# Adjustment of pressure to reach a specified lattice parameter a for CuAu2Sn3 (R-3c)

For CuAu2Sn3 (R-3c), the pressure yielding a lattice parameter a of 7.426 Å to within 0.006 Å is sought. PET-MAD-S 1.6 calculations with UPET 0.3.1 are used for this purpose. No settings other than 0, 1.5, 3 and 4.5 GPa were available for the calculations.

The first run, at 0 GPa, gives 7.475 Å.

The current value was too high. Given that pressure usually shortens the lattice parameters, a run at 1.5 GPa was carried out, and 7.428 Å was found.

The target of 7.426 Å is thus met within the tolerance, and no further runs were required.